Searching crystals that contain lead for a chosen minimum direct gap

We ask which of 10 crystals that contain lead has a minimum direct gap of 1.6 eV, within 0.1 eV. The minimum direct gap is calculated with PBEsol in GPAW, one candidate at a time. Earlier calculations give the mean nearest-neighbour distance of each candidate, as listed in the following table.

```
candidate	mean nearest-neighbour distance (Å)
ZrPb3O5 (I4/mcm)	2.19
Cs2PbSe3 (C2/m)	2.92
Cd2PbS3 (Cc)	2.55
Cs2SnPbI6 (P4/mmm)	3.33
MgPbAsP (I2_12_12_1)	2.58
Rb2SnPbIBr5 (Pmmm)	3.12
Pb2OF5 (C2/m)	2.10
Cd2Pb3Se5 (C2/m)	2.83
CaTiSnPbO6 (F-43m)	2.12
ZrHfPb2O6 (I4mm)	2.13
```

Among crystals that contain lead, a larger mean nearest-neighbour distance has mostly gone together with a smaller minimum direct gap in earlier results, and the search makes use of this.

1. A first calculation on Cd2Pb3Se5 yields 0.9 eV.
2. Being below the target, this result leads us to MgPbAsP, which has a smaller mean nearest-neighbour distance of 2.58 Å. The calculation returns 0.2 eV.
3. For MgPbAsP, the value moved the wrong way despite its mean nearest-neighbour distance, which shows that other factors play a part. The search goes on. Since the value is too low, we move to a crystal with a smaller mean nearest-neighbour distance, namely Pb2OF5 at 2.10 Å. Its result is 1.6 eV.

This crystal is therefore the one being looked for, and the search stops.